For GaInP2 (P-4m2), we look for the strain along [001] under uniaxial stress at which the uniaxial stress comes to -0.82 GPa, allowing 0.08 GPa either way. We use r2SCAN in VASP 6.6.1 for each calculation. We can only run the calculations at the following settings: -1, -0.5, +0.5 and +1 %. Values in between are not available.

The calculation at +1 % comes first and gives 0.81 GPa. The current result is too high. We can use what we know, namely that more stretching needs more tensile stress, to pick +0.5 % as the next setting. It gives 0.40 GPa. With a straight line through the two latest results, we expect the target near -0.99 %. The nearest setting we have is -1 %, and there we get -0.78 GPa. We have hit the target of -0.82 GPa closely enough, so no more runs are needed. In total the search took three runs.